Search among bismuth-doped crystals for a given change in volume per atom

Target: a change in volume per atom of 7.938 %, within 0.200 %, among 13 bismuth-doped crystals. Each candidate is calculated separately with PET-OMat-S in UPET.

For each candidate, the distance to the site's neighbours from earlier calculations is as follows.

```
candidate   crystal structure                      defect  mean distance to neighbours (Å)
GeO2                 P4_2/mnm  Bi-doped, cell of 24 atoms                            2.161
HfTa2Nb4N7               C2/m  Bi-doped, cell of 42 atoms                            2.375
Al3Ga4As7                 R3m  Bi-doped, cell of 42 atoms                            2.690
MgSnSb2                   R3m  Bi-doped, cell of 28 atoms                            3.054
WMo3N4                  P-3m1  Bi-doped, cell of 32 atoms                            2.444
Ti2TaSi3C6               P3m1  Bi-doped, cell of 36 atoms                            2.344
TaW3Si8                I4/mmm  Bi-doped, cell of 24 atoms                            2.784
Si2GeC                   P3m1  Bi-doped, cell of 36 atoms                            2.590
NbO2                   I4_1/a  Bi-doped, cell of 24 atoms                            2.300
Zr2HfTiO8                  Pm  Bi-doped, cell of 48 atoms                            2.379
MgTe                NiAs type  Bi-doped, cell of 48 atoms                            2.954
HgTe              zinc blende  Bi-doped, cell of 32 atoms                            3.064
Zr3HfO8                  Pmm2  Bi-doped, cell of 24 atoms                            2.231
```

Trend for bismuth-doped crystals from earlier results: larger distance to the site's neighbours, mostly smaller change in volume per atom. The search follows this trend. Starting with Bi-doped NbO2 gives 4.552 %. This is too low, so a crystal with a smaller distance to the site's neighbours is next: Bi-doped GeO2, with a distance to the site's neighbours of 2.161 Å. It gives 7.994 %. This crystal satisfies the tolerance for the target value 7.938 %, which ends the search after two runs.